Tuning the density of SrO2 (I4/mmm) by strain along [100] under uniaxial stress

Goal: find the strain along [100] under uniaxial stress that brings the density of SrO2 (I4/mmm) to 4.99 g/cm³ within 0.01 g/cm³, using LDA calculations in SIESTA. For this check, calculations are possible at -2, -1, 0, +1 and +2 % only, and I cannot add intermediate settings.

Starting point: -2 %, with a result of 5.06 g/cm³. The value so far is too high. Since stretching a crystal usually lowers its density, I moved to -1 %, which gave 5.04 g/cm³. Closer, but still short of the target. Going further, to 0 %, gives 5.02 g/cm³. Since the change went the right way but fell short, the next setting is +2 %, further along. Result: 4.97 g/cm³. A linear estimate from the last two points puts the target near +1.2 %. I ran the closest setting, +1 %, and got 4.99 g/cm³. That meets the target within tolerance. I ended the search after five runs.